At which share of S replaced by Se does the volume per atom of ZnS (zinc blende) come to 21.64 Å³, within 0.20 Å³? Calculations with LDA, run in VASP, are used to find out. Runs can be carried out at 0, 25, 50, 75 and 100 %, and nowhere in between.

At 50 %, the first calculation gives 20.13 Å³.

The result falls short of the target, and a second point is needed to see which way to go. At 0 % the value is 18.65 Å³.

Reversing direction, the next run at 75 % gives 20.90 Å³.

A straight line through the last two runs reaches the target at about 100 %. The nearest available setting is 100 %, which gives 21.70 Å³.

The result is within the tolerance, and no further runs are needed.